The effective hole mass of crystals that contain phosphorus: looking for a match

The task is to find, among 14 crystals that contain phosphorus, one whose effective hole mass equals 0.325 mₑ to within 0.010 mₑ. Candidates are calculated one after another with SCAN, using VASP.

Earlier calculations provide the band gap of each candidate, as listed below.

```
candidate         band gap (eV)
AlGa2In2P5 (R3m)          1.254
Al2BAsP2 (I-4m2)          1.016
BP (wurtzite)             1.229
B5As4P (R3m)              1.337
NaPCO (R3m)               2.756
AlGaInP3 (P3m1)           1.454
AlTlAsP (R3m)             0.386
Al6Sb3As2P (Cm)           0.800
YAlAsP (R3m)              1.718
Al4InP5 (R3m)             1.403
Ga2BP3 (P3m1)             1.125
B5As2P3 (R3m)             1.244
AlIn2SbP2 (Imm2)          0.580
GaB2PN2 (P3m1)            1.041
```

The choice of candidates is guided by a trend seen in earlier results for crystals that contain phosphorus, in which a larger band gap is mostly accompanied by a larger effective hole mass. The first candidate is AlTlAsP, whose effective hole mass comes out as 0.089 mₑ. The last result lies below the target, which points to a crystal with a larger band gap. Al2BAsP2, at 1.016 eV, produces 0.306 mₑ. A linear estimate from the last two results gives a band gap of about 1.071 eV. GaB2PN2 is nearest among those left. Its band gap is 1.041 eV, and it gives 0.370 mₑ. After three runs, the search closes without a match. Taken together with the rule that guided it, the results point to a crystal whose band gap lies between 1.016 eV and 1.041 eV, yet none of the remaining candidates falls in that range. The nearest result was that of Al2BAsP2, at 0.306 mₑ.